### Finding a given density within crystals of three elements

One at a time, 12 crystals of three elements are calculated with PBE in CP2K 2026.2 until one reaches a density of 11.6 g/cm³, within 0.3 g/cm³.

Each candidate's mean atomic mass is known in advance and listed below.

| candidate | structure | mean atomic mass (u) |
|---|---|---|
| LaScO3 | Pnma | 46 |
| AuSbO2 | R-3m | 88 |
| AlGa5N6 | R3 | 38 |
| CaPd2Ge2 | I4/mmm | 80 |
| YScN2 | I4_1/amd | 40 |
| Hf5CoSn3 | P6_3/mcm | 145 |
| Y6SnPb | P4/mmm | 107 |
| GaInO3 | R32 | 47 |
| LiNbSe3 | R-3c | 67 |
| K2SeBr6 | Fm-3m | 71 |
| Hf2InC | P6_3/mmc | 121 |
| Hf2GeO6 | C222 | 58 |

Among crystals of three elements, earlier results link a higher mean atomic mass to a higher density in most cases. The search uses this. The search starts with GaInO3, which gives 6.6 g/cm³. Below the target. Next is Y6SnPb, whose mean atomic mass is higher at 107 u, giving 6.2 g/cm³. The value of Y6SnPb went the wrong way, so the mean atomic mass does not settle the result on its own. The search continues. Since the result lies below the target, Hf5CoSn3 comes next, with a higher mean atomic mass of 145 u. Its value is 11.6 g/cm³. That matches the target of 11.6 g/cm³, so this is the crystal sought. The search ends after three runs.